Identifying a crystal with a specified minimum direct gap among crystals that contain scandium

The task is to identify, among 14 crystals that contain scandium, one with a minimum direct gap of 2.5 eV within 0.1 eV. Calculations with WC in GPAW 26.7.0 are carried out for one candidate at a time. The candidates and their volumes per atom, as known from earlier calculations, are summarised below.

```
candidate              volume per atom (Å³)
ScInN2 (P3m1)                         14.70
Sc3AgAs2Se2 (P-4m2)                   27.03
ScPO4 (Cmmm)                           9.56
ScAlO3 (R3c)                           9.80
ScSbO4 (Cmmm)                         11.80
LaScO3 (P3m1)                         13.57
ScGa2InO6 (R3)                        11.01
ScPdAs (half-Heusler)                 18.59
ScAl2Ga3N6 (P-4m2)                    11.75
ScNiSb (half-Heusler)                 18.31
ScAlGa2N4 (P3m1)                      12.06
ScNiP (half-Heusler)                  14.81
ScPSe2S2 (C2)                         23.85
Sc3C2Cl (P-3m1)                       14.56
```

Within crystals that contain scandium, earlier results suggest that the minimum direct gap is mostly smaller where the volume per atom is larger. The candidates are chosen with this in mind.

The first candidate is ScAlO3, whose minimum direct gap comes out as 4.8 eV. Since the value exceeds the target, the next candidate was chosen with a larger volume per atom. This is ScPdAs, at 18.59 Å³, and the result was 0.6 eV. A straight line through the last two results places the target at a volume per atom of about 14.61 Å³. Of the remaining candidates, Sc3C2Cl comes nearest, at 14.56 Å³, and it gave 0.4 eV. For Sc3C2Cl, the rule of thumb did not hold: the result moved away from the target. Evidently more than the volume per atom is involved, and the search proceeds. Since the value falls short of the target, the next candidate was chosen with a smaller volume per atom. This is ScGa2InO6, at 11.01 Å³, and the result was 2.8 eV. The last two results, taken on a straight line, point to a volume per atom of approximately 11.45 Å³. This is best matched among the remaining crystals by ScAl2Ga3N6, with 11.75 Å³. The result was 2.4 eV. This crystal is therefore the one sought, and the search is concluded after five runs.